Our goal is a crystal with an effective electron mass of 0.10 mₑ, allowing 0.01 mₑ either way. There are 10 crystals of space group Imm2 to choose from, and each calculation, done with r2SCAN in the unnamed code, covers one of them. The table below lists the band gap of each candidate, known from earlier calculations.

```json
[
  {"candidate": "LuYGa2O6", "band gap (eV)": 4.580},
  {"candidate": "MgZnCdTe3", "band gap (eV)": 1.786},
  {"candidate": "Na3LiCu4O4", "band gap (eV)": 1.743},
  {"candidate": "Ga2In3P5", "band gap (eV)": 1.318},
  {"candidate": "HfSi2SnO8", "band gap (eV)": 3.721},
  {"candidate": "Cs3Rb2Ca2As3", "band gap (eV)": 0.640},
  {"candidate": "GaIn4As2P3", "band gap (eV)": 0.640},
  {"candidate": "Y3AlInN5", "band gap (eV)": 1.348},
  {"candidate": "ZnCd4Se5", "band gap (eV)": 1.114},
  {"candidate": "CdSiO3", "band gap (eV)": 2.269}
]
```

Earlier results for crystals of space group Imm2 show that those with a larger band gap mostly have a larger effective electron mass. We use this to guide the choice.

We start with GaIn4As2P3, which gives 0.05 mₑ. This is too low, so a crystal with a larger band gap is chosen next: ZnCd4Se5, with a band gap of 1.114 eV. It gives 0.10 mₑ. That matches the target of 0.10 mₑ, so the search ends with this crystal.